To find a band gap of 4.02 eV, within 0.10 eV, among 11 crystals that contain cadmium, we calculate the band gap of single candidates in turn, with PBE+D3(BJ) in Quantum ESPRESSO.

Earlier calculations have already provided the formation energy for all candidates. They are collected in the following table.

| candidate | structure | formation energy (eV/atom) |
|---|---|---|
| CdPbO2 | Pmma | -0.955 |
| CdCl2 | fluorite | -1.021 |
| CdSi2SnO7 | C2 | -2.218 |
| CdGeCl2O2 | Pmm2 | -1.143 |
| CdGe2SnTe2 | R3m | -0.001 |
| CdTe3N | C2/m | 0.399 |
| Cd2AsPTe6 | Cm | 0.010 |
| MgCdCl4 | P2/c | -1.597 |
| CdI2 | P3m1 | -0.881 |
| Cd2SbPS6 | Cm | -0.382 |
| CdHg3I3Br5 | Pmm2 | -0.680 |

Among crystals that contain cadmium, a higher formation energy has mostly gone together with a smaller band gap in earlier results, and this guides our choice.

Our first candidate, CdCl2, has a band gap of 1.55 eV. The value lies below the target. Moving to a lower formation energy, we calculate MgCdCl4, whose formation energy is -1.597 eV/atom, and get 4.00 eV. This is the crystal we were looking for, and the search ends here after two runs.